Screening crystals that contain chromium by density

Among 9 crystals that contain chromium, one with a density of 5.52 g/cm³ within 0.20 g/cm³ is the goal. We compute the density candidate by candidate with PBEsol in the unnamed plane-wave code.

We already know the mean atomic mass of every candidate and list it below.

| candidate | structure | mean atomic mass (u) |
|---|---|---|
| LiCrO2 | R-3m | 22.73 |
| CrSe | CsCl type | 65.48 |
| Cr3GeN | P-42_1m | 48.52 |
| CrAuO2 | R-3m | 70.24 |
| Cr3Ru | Pm-3n | 64.26 |
| CrCl2 | rutile | 40.97 |
| Cr2CuTe4 | spinel | 96.85 |
| Cr3As | I4/mmm | 57.73 |
| CrB2 | P6/mmm | 24.54 |

For crystals that contain chromium, earlier results link a higher mean atomic mass to a higher density in most cases, and the search relies on this link.

1. The first candidate is CrSe, and its density is 6.57 g/cm³.
2. That is too high, so the next candidate has a lower mean atomic mass: Cr3As, at 57.73 u. It gives 8.12 g/cm³.
3. For Cr3As, the value moves the wrong way despite its mean atomic mass, which shows the limits of the rule of thumb. The search continues. To bring the result down, the next candidate is CrB2, whose mean atomic mass of 24.54 u is lower. It gives 5.51 g/cm³.

This crystal fits the target of 5.52 g/cm³, and the search concludes after three runs in total.